Selecting a crystal from crystals of space group I-42m by its formation energy

Which of 11 crystals of space group I-42m has a formation energy of -2.945 eV/atom, within 0.100 eV/atom? I calculate the formation energy with optB88-vdW in SIESTA 5.4.2, one candidate at a time. Earlier calculations provide the volume per atom for all candidates, as follows.

| candidate | volume per atom (Å³) |
|---|---|
| Mg2ScCuS4 | 22.330 |
| NaMn2InS4 | 23.749 |
| NaMn2InTe4 | 34.444 |
| HfTi3O8 | 10.386 |
| SrCaRu2O6 | 12.042 |
| NaMn2InSe4 | 27.673 |
| ScTi2AuO6 | 11.082 |
| Cu2HgSnSe4 | 26.169 |
| Hf3TiO8 | 11.080 |
| Mg2InCuS4 | 22.720 |
| CaRu2PbO6 | 12.188 |

I choose the next candidate using a trend seen earlier for crystals of space group I-42m: where the volume per atom is larger, the formation energy is mostly higher as well.

For Hf3TiO8, the first candidate, the formation energy comes out as -3.751 eV/atom. That is too low, so I take a crystal with a larger volume per atom next: CaRu2PbO6, whose volume per atom is 12.188 Å³. It gives -1.711 eV/atom. Above the target. A crystal with a smaller volume per atom comes next, ScTi2AuO6 with 11.082 Å³, giving -2.800 eV/atom. No untried candidate has a volume per atom in the window from 11.080 Å³ to 11.082 Å³, which is where the results and the search rule point. I therefore end the search after three runs. The nearest value came from ScTi2AuO6: -2.800 eV/atom.